Using PBEsol in Quantum ESPRESSO, we look for the share of C replaced by P at which the distance to the site's neighbours of MgAl2C2 (P-3m1) equals 2.3951 Å to within 0.0050 Å. Keep in mind that calculations can be run only at 0, 8.33, 16.67 and 25 %, so the answer has to be one of these settings.

The search begins at 8.33 %, with a result of 2.3624 Å.
Since the result is too low and the direction is not yet known, a second run follows at 25 %, giving 2.3973 Å.
With this result inside the tolerance, the search is complete. It took two runs in total.